For MnCdSe2 (Cm), the biaxial strain in the (001) plane is varied until the in-plane stress lies within 0.1 GPa of 0.7 GPa. The in-plane stress at each setting is calculated with PBEsol in VASP 6.6.1. Runs are available only at -1.6, -0.8, +0.8 and +1.6 %.

The search starts at -0.8 %, where the value is -0.6 GPa.
The last result is too low. Given that more stretching needs more tensile stress, the search continues with +1.6 %. The result there is 1.3 GPa.
A straight line through the last two runs reaches the target at about +0.84 %. The nearest available setting, +0.8 %, gives 0.6 GPa.
The search is complete after three runs, since this value is within the tolerance.